At which biaxial strain in the (0001) plane does the volume per atom of Al2GaInP4 (P3m1) reach 21.1 Å³, within 0.1 Å³? Calculations with PBEsol in VASP answer this. Runs can only be done at -1.5, 0, +1.5 and +3 %.

Starting at +1.5 %, the calculation gives 22.0 Å³. The current result is too high, and stretching a crystal usually gives it more volume. The search therefore continues with 0 %, which gives 21.5 Å³. A straight line through the last two points crosses the target at about -1.2 %. Of the available settings, -1.5 % is nearest. It gives 21.1 Å³. This is within the tolerance, and the search ends after three runs.